**How the biaxial strain in the (0001) plane was adjusted to set the density of states near the Fermi level of TiTaNb2N4 (P3m1)**

We searched for the biaxial strain in the (0001) plane at which TiTaNb2N4 (P3m1) had a density of states near the Fermi level of 0.219 states/eV per atom, allowing a deviation of 0.005 states/eV per atom. All runs used r2SCAN in the unnamed code. We could only run calculations at -3, -1.5, 0, +1.5 and +3 %, so we limited the search to these settings.

We began with a run at 0 %, which gave 0.266 states/eV per atom. The value was above the target, but a single run did not show the direction to move in. We tried +3 % next and got 0.324 states/eV per atom. We drew a straight line through the last two results. It crossed the target at about −2.4 %, so we ran the nearest available setting, −3 %, and got 0.222 states/eV per atom. This met the target of 0.219 states/eV per atom within the tolerance, so we stopped.